**Finding a crystal with a given mean nearest-neighbour distance among crystals of space group Cmcm**

The aim is to find a crystal among 9 crystals of space group Cmcm whose mean nearest-neighbour distance is 3.238 Å, accurate to 0.060 Å. Candidates are run one at a time with PET-MAD-S 1.6 in UPET.

For every candidate, the mean atomic mass is known in advance and is listed below.

```
candidate  mean atomic mass (u)
CaBi2                    152.68
BaPb                     172.26
Na2CrO4                   23.14
SrTlI3                   134.54
Na2LiTe3                  72.62
CsAg2Cl3                  75.83
Ag2S                      82.60
AlWB                      73.88
VInO4                     38.29
```

For crystals of space group Cmcm, previous results suggest that the mean nearest-neighbour distance is usually larger when the mean atomic mass is higher. This steers the search.

The search begins with CsAg2Cl3, giving 2.746 Å. Too low, then, so we look for a higher mean atomic mass and pick Ag2S (82.60 u). The result is 2.457 Å. Against the rule of thumb, Ag2S ends up further from the target. The mean atomic mass is therefore only part of the picture, and the search continues. Since the value is too low, a crystal with a higher mean atomic mass comes next. That is CaBi2, at 152.68 u, and it yields 3.275 Å. That makes this the crystal we were after, and the search is complete.